**Search over thickness of a film with (110) faces for a specified density of states near the Fermi level of TiFe (CsCl type)**

The task is to find the thickness of a film with (110) faces at which the density of states near the Fermi level of TiFe (CsCl type) reaches 0.568 states/eV per atom, to within 0.040 states/eV per atom. Calculations with r2SCAN in VASP 6.6.1 are used to answer it. For this study, calculations are possible at 4.1, 8.2, 12.4 and 16.5 Å and at no other setting.

At 4.1 Å the result is 1.298 states/eV per atom.

Because the first setting was at the edge of the range and its value was too high, the remaining settings all lie in one direction. 12.4 Å follows and returns 0.577 states/eV per atom. The value falls within tolerance, which concludes the search after two runs.